Using PBE in the unnamed code, the ionisation energy is calculated candidate by candidate until one of the 13 films with (010) faces that contain oxygen comes within 0.100 eV of 6.069 eV.

Listed below is the band gap of the candidates, as found in earlier calculations.

```
candidate	crystal structure	film	band gap (eV)
MgZn2O3(010)	Imm2	14.7 Å	1.59
La2NiSnO6(010)	P2_1/c	8.7 Å	0.72
ZrO2(010)	P2_1/c	7.9 Å	2.05
YTaO4(010)	P2/c	5.5 Å	4.73
HfNbO4(010)	Pmmn	7.2 Å	0.15
Mg2ZnHgO4(010)	Amm2	15.9 Å	0.53
ScAl2InO6(010)	P2_1/c	10.3 Å	1.73
Sc2TaNbO8(010)	Cmmm	10.4 Å	2.00
TaNbO5(010)	P2_1/m	3.9 Å	2.79
Zr2SO3(010)	–	10 Å, S at the surface	2.25
MgWO4(010)	P2/c	17.3 Å	3.42
LiLa2RuO6(010)	P2_1/c	8.7 Å	0.47
TaVO5(010)	P2_1/m	9.3 Å	1.23
```

The choice of candidates follows a pattern seen in earlier results for films with (010) faces that contain oxygen: a larger band gap mostly comes with a higher ionisation energy.

Starting with Mg2ZnHgO4(010), the calculation gives 5.617 eV.

Too low. The search turns to La2NiSnO6(010), whose band gap of 0.72 eV is larger, and finds 4.804 eV.

Contrary to the rule of thumb, La2NiSnO6(010) took the value further from the target. Clearly band gap does not decide everything, and the search continues. Since the value is below the target, a candidate with a larger band gap is chosen: Sc2TaNbO8(010), at 2.00 eV. Its result is 7.033 eV.

A straight line through the last two results puts the target at a band gap of about 1.45 eV. Of the remaining candidates, MgZn2O3(010) comes nearest (1.59 eV), and it gives 6.088 eV.

This is the crystal that was looked for, so the search ends here.